Finding the pressure that gives GaBSbAs (R3m) a chosen Fermi velocity

The question here is at which pressure the Fermi velocity of GaBSbAs (R3m) reaches 9.362 ×10⁵ m/s, within 0.020 ×10⁵ m/s. We answer it with LDA calculations in CP2K. The available settings are limited to 0, 2.5, 5 and 7.5 GPa.

Starting at 0 GPa, the result is 8.954 ×10⁵ m/s. The first run already used a setting at one end of the range, and its result came out too low. That leaves only the settings on one side, so the next run uses 2.5 GPa, which gives 9.098 ×10⁵ m/s. The last two runs, joined by a straight line, put the target at roughly 7.1 GPa. At 7.5 GPa, the closest setting to that, the result is 9.373 ×10⁵ m/s. This is close enough to the target, and no further runs are needed.

All the runs from this section are collected in the following table, in the order in which they were done.

| pressure (GPa) | mean Fermi velocity (×10⁵ m/s) |
|---|---|
| 0 | 8.954 |
| 2.5 | 9.098 |
| 7.5 | 9.373 |